At which biaxial strain in the (0001) plane does the volume per atom of ScMnIn2Ni4 (R-3m) come to 15.012 Å³, give or take 0.030 Å³? We answer this with PBE runs in VASP 6.6.1. The available settings are limited to -1.5, -0.75, 0, +0.75 and +1.5 %, and the answer must be sought among these.

At 0 % the first run comes out at 14.721 Å³. +1.5 % is the next setting to try, since the current value is too low and stretching a crystal usually gives it more volume. It comes out at 15.031 Å³. This falls within the tolerance of the target, and the search ends after two runs.